For TaCu (C2/m), the biaxial strain in the (010) plane is varied until the density comes to 12.86 g/cm³ within 0.02 g/cm³, with each run calculated by PBE in GPAW. At present, the calculations can be carried out at -1, 0, +1 and +2 % only.

A first run at 0 % comes out at 13.06 g/cm³. Our value at this stage is too high, and stretching a crystal usually lowers its density. The next setting is therefore +2 %, with a result of 12.86 g/cm³. Here the result falls within the tolerance around the target 12.86 g/cm³, and the search ends.